Which of these 12 crystals that contain yttrium has a c-axis thermal expansion coefficient at 300 K of 9 ×10⁻⁶/K, within 1 ×10⁻⁶/K? Each candidate is calculated in turn, with PBEsol in VASP. Earlier calculations give the shear modulus of each candidate:

```
candidate,structure,shear modulus (GPa)
RbYO2,R-3m,51.51
NaYS2,R-3m,31.82
YSc2InN4,R-3m,119.97
YScP2O8,I-4m2,71.23
YPO4,I4_1/amd,63.94
YTlS2,R-3m,29.43
NaYO2,R-3m,56.19
NaYSe2,R-3m,26.63
YScGaN3,P3m1,80.41
KYS2,R-3m,30.04
LuYP2O8,I-4m2,67.78
LiYS2,R-3m,32.70
```

Among crystals that contain yttrium, earlier results link the two properties. When the shear modulus is higher, the c-axis thermal expansion coefficient at 300 K is mostly smaller. The choice follows this.

The first candidate is LiYS2. Its c-axis thermal expansion coefficient at 300 K comes out at 29 ×10⁻⁶/K. Since the result is too high, the next candidate has a higher shear modulus. This is YScGaN3, with 80.41 GPa. Its result: 11 ×10⁻⁶/K. Too high. Next comes a crystal with a higher shear modulus, YSc2InN4 (119.97 GPa). Result: 9 ×10⁻⁶/K. The result is within the tolerance. The search ends with this crystal.